Using SevenNet-0 in SevenNet, I looked for the pressure at which the density of HfSn2Pb3O9 (P4/mmm) equals 9.265 g/cm³ to within 0.030 g/cm³. The settings available to me were limited to 0, 2.5, 5 and 10 GPa.

I began with 10 GPa, which gives 9.780 g/cm³. So far the value was too high. It is well established that pressure raises the density, so the next setting to try was 2.5 GPa, and it gave 9.396 g/cm³. A straight line through the last two runs reaches the target at about −0.1 GPa. The nearest setting available is 0 GPa, and it gives 9.250 g/cm³. This is within the tolerance, so the search is over.